For WMoO6 (single layer), we need the biaxial strain in its plane at which its film height comes to 6.490 Å within 0.010 Å. We find it with SevenNet-0 runs in SevenNet. We can run at -1, 0, +1 and +2 % only.

We start at 0 % and obtain 6.411 Å. Too low so far. To find the right direction, a second run at -1 % is made, giving 6.484 Å. Since this falls within the tolerance, no further run is needed.